### Screening of crystals that contain magnesium for band gap

The aim is to find, among 15 crystals that contain magnesium, one with a band gap of 2.69 eV to within 0.10 eV. Candidates are calculated one after another using PBE in CP2K 2026.2. The crystal structures were relaxed beforehand with PBEsol. Each candidate's mean atomic mass, known beforehand, is given in the following table.

| candidate | mean atomic mass (u) |
|---|---|
| Mg3ZnO4 (C2/m) | 25 |
| RbKLa2Mg4O8 (I4/mmm) | 39 |
| MgO (rock salt) | 20 |
| MgAlInO4 (R3m) | 33 |
| Mg3Pt3As4 (P-43m) | 96 |
| LiMgGa2Ge2 (P3m1) | 53 |
| MgGa2Se2S2 (C2) | 55 |
| MgHgW2O8 (P2) | 60 |
| Mg3CdSn2O8 (Imm2) | 39 |
| LiMg14Ga (Amm2) | 26 |
| BaSrMgO3 (Imm2) | 50 |
| Mg2MnS3 (I-4m2) | 33 |
| MgZn7Se8 (Pm) | 70 |
| MgAg2 (Cmcm) | 80 |
| MgZnCu (Imma) | 51 |

Earlier results for crystals that contain magnesium show that those with a higher mean atomic mass mostly have a smaller band gap, and this guides the choice.

Calculation begins with BaSrMgO3, which gives 1.51 eV. This is too low, so a crystal with a lower mean atomic mass comes next: MgAlInO4, whose mean atomic mass is 33 u. It gives 2.64 eV. Since its value falls within the tolerance, this crystal is the one sought.